# Locating the pressure at which Ga3AlN4 (Pm) attains a given minimum direct gap

The aim here is to find the pressure for which Ga3AlN4 (Pm) has a minimum direct gap of 4.15 eV, within 0.04 eV, using HSE06@PBE calculations in GPAW 26.7.0. The geometries were taken from a preceding relaxation with PBEsol. Runs are limited to 0, 5, 10, 15 and 20 GPa, and no intermediate settings are available.

A first calculation is made at 0 GPa and gives 3.74 eV.

At the extreme setting used first, the value was too low. Settings on one side are therefore the only ones left, and 10 GPa was tried next. It gave 4.14 eV.

With this, the target of 4.15 eV is met within the tolerance, and the search stops here.